Biaxial strain in its plane as a control on the mean nearest-neighbour distance of WPI (single layer)

We ask at which biaxial strain in its plane the mean nearest-neighbour distance of WPI (single layer) reaches 2.5398 Å, within 0.0009 Å, and answer this with LDA calculations in GPAW. Calculations are available only at the following settings: -3, -1.5, 0, +1.5 and +3 %.

A first calculation at -3 % gives a value of 2.5258 Å. The current value is too low, and the physics offers a clear guide here: stretching a crystal usually moves its atoms apart. Following this, the search turns to -1.5 %, where the value is 2.5279 Å. That moved toward the target without reaching it. Continuing in the same direction to +1.5 % gives 2.5397 Å. This meets the target of 2.5398 Å within the tolerance, which concludes the search after three runs.